Tuning the maximum zone-centre phonon frequency without LO shift of Mg3ZnO4 (Cmmm) by biaxial strain in the (001) plane

Sought: the biaxial strain in the (001) plane that gives Mg3ZnO4 (Cmmm) a maximum zone-centre phonon frequency without LO shift of 577.68 cm⁻¹ ± 2.00 cm⁻¹. Method: PBEsol. Program: VASP. Calculations are available only at -3, -2, -1 and 0 %.

At 0 %, the calculation yields 556.95 cm⁻¹.

Run 1 was placed at a boundary setting and returned a value below the target. All remaining candidates lie on one side of it. The next run, at -2 %, returned 579.06 cm⁻¹. This meets the target within the tolerance. No further runs were made.